## Selecting crystals that contain sulfur by their Fermi velocity

Among 13 crystals that contain sulfur, we searched for one with a Fermi velocity of 3.78 ×10⁵ m/s to within 0.10 ×10⁵ m/s. Each candidate was calculated in turn with PBEsol as implemented in SIESTA. The geometries come from an earlier relaxation with PBE. The following table lists the mean atomic mass, which is known for every candidate.

```
candidate,structure,mean atomic mass (u)
InAuSeS,R3m,105.71
FeCuSO,P3m1,41.86
Zn2SeS,R-3m,60.45
TiS,NiAs type,39.96
V2SeS,P-6m2,53.23
Ni2SeS,P-6m2,57.10
Ti2SeS,P-6m2,51.69
Mn2TeS,R3m,67.38
Nb2SeS,P-6m2,74.21
AlAuSeS,R3m,83.75
KTiS2,R-3m,37.77
MnCoS2,R-3m,44.50
Hg2SeS,R-3m,128.05
```

Among crystals that contain sulfur, a higher mean atomic mass mostly goes with a higher Fermi velocity, according to earlier results. We use this to guide the search.

For the first candidate, Ti2SeS, the Fermi velocity came out as 2.44 ×10⁵ m/s. To raise the result, the next candidate needed a higher mean atomic mass. AlAuSeS, with 83.75 u, gave 4.38 ×10⁵ m/s. Drawing a straight line through the last two results gives a mean atomic mass of about 73.83 u for the target. We chose Nb2SeS, at 74.21 u, and obtained 4.55 ×10⁵ m/s. With Nb2SeS, the result moved away from the target. This shows that the mean atomic mass is not the whole story. Since the value was above the target, we chose a crystal with a lower mean atomic mass. The choice was Ni2SeS, at 57.10 u, which gave 3.42 ×10⁵ m/s. A straight line through the last two results puts the target at a mean atomic mass of about 62.55 u. Of the remaining candidates, Zn2SeS comes nearest, at 60.45 u, and it gave 3.77 ×10⁵ m/s. After five runs, Zn2SeS gave 3.77 ×10⁵ m/s, which meets the target of 3.78 ×10⁵ m/s.